**Matching a set formation energy among crystals of space group R3**

The task is to find, among 12 crystals of space group R3, one whose formation energy is −2.67 eV/atom within 0.03 eV/atom. Calculations use PBE+U in VASP, one crystal at a time. The mean atomic mass of each candidate is already known:

| candidate | mean atomic mass (u) |
|---|---|
| Fe3NO4F3 | 27.5 |
| Co3AsO4F3 | 33.9 |
| FeNiBi2O6 | 62.8 |
| Ga3CoO6 | 36.4 |
| InNi2SbO6 | 45.0 |
| Mn2AlReO6 | 41.9 |
| RbMnP3O9 | 27.0 |
| VInNi2O6 | 37.9 |
| KV3NiO9 | 28.2 |
| Fe4B6O15 | 21.1 |
| CrFe3O6 | 31.6 |
| MnCr2SbO6 | 37.7 |

Earlier results show a pattern for crystals of space group R3. Those with a higher mean atomic mass mostly also have a higher formation energy, which guides the next pick.

For FeNiBi2O6, the first candidate, the result is −1.50 eV/atom. The result exceeds the target, so the search moves to a lower mean atomic mass: RbMnP3O9 (27.0 u) yields −2.66 eV/atom. This is the crystal that was sought, and the search ends.